Screening crystals of space group R32 for a prescribed formation energy

Among 9 crystals of space group R32, one is to be found whose formation energy equals -3.3200 eV/atom within a tolerance of 0.1000 eV/atom. The candidates are calculated one after another, with r2SCAN in the unnamed plane-wave code.

Earlier calculations give the volume per atom of the candidates, which is tabulated below.

```
candidate  volume per atom (Å³)
CaHfAl2O6                 9.776
Al2Ru3Mo3                14.507
Ta3Al2W3                 16.296
YInO3                    13.707
SrHfAl2O6                10.177
Ti3Ta3Al2                16.942
Ta3CN2                   10.975
Sr3MgSi8                 22.348
InCu5                    13.037
```

Earlier results for crystals of space group R32 show that those with a larger volume per atom mostly have a higher formation energy. This is used to guide the choice of the next candidate. A first calculation is made for Ta3Al2W3, giving -0.1380 eV/atom. A value above the target calls for a crystal with a smaller volume per atom. The choice falls on CaHfAl2O6 (9.776 Å³), which yields -3.3447 eV/atom. The crystal sought has thus been found, after two runs.